**Screening crystals of four elements for a target band gap**

Which of the 8 crystals of four elements has a band gap of 2.5 eV, to within 0.1 eV? The band gap is calculated for one candidate at a time with r2SCAN+D3(BJ) in the unnamed plane-wave code. These calculations start from structures that had already been relaxed with HSE06.

The table below gives the known mean atomic mass of every candidate.

| candidate | mean atomic mass (u) |
|---|---|
| AlInCu2O4 (P2/m) | 41.6 |
| Sc3Ga4InO12 (C2/m) | 36.0 |
| LaZnPO (P4/nmm) | 62.8 |
| Cd3Hg2SeS4 (I-4m2) | 94.6 |
| AlGaCu2O4 (P2/m) | 36.0 |
| BeAg2SnS4 (I-4) | 59.0 |
| ScGa2InO6 (Imm2) | 39.5 |
| ScGa4In3O12 (C2/m) | 43.0 |

Among crystals of four elements, a higher mean atomic mass has mostly gone with a smaller band gap in earlier results. The search uses this to decide which candidate to try. The calculation for BeAg2SnS4, the first candidate, yields a band gap of 1.5 eV. The last result is short of the target, so the search moves to ScGa2InO6, which has a lower mean atomic mass (39.5 u). It returns 3.0 eV. A linear estimate from the last two results suggests a mean atomic mass of roughly 46.0 u. The nearest remaining candidate is ScGa4In3O12, at 43.0 u, which yields 2.6 eV. This crystal meets the target of 2.5 eV, which concludes the search after three runs.